The strain along [001] under uniaxial stress is sought at which the mean nearest-neighbour distance of In2AuSn2 (C2/c) comes to 2.867 Å, within 0.001 Å. The mean nearest-neighbour distance is calculated with r2SCAN in VASP 6.6.1. Only the settings 0, +1.2, +2.4 and +3.6 % are available for calculation.

Run 1 (+2.4 %): 2.864 Å. It is known that stretching a crystal usually moves its atoms apart. With the value too low, the search moves to +3.6 %, which gives 2.868 Å. The target is 2.867 Å, and this result is within the tolerance. Total: two runs. Interpolation between the runs places exactly 2.867 Å at about +3.30 %.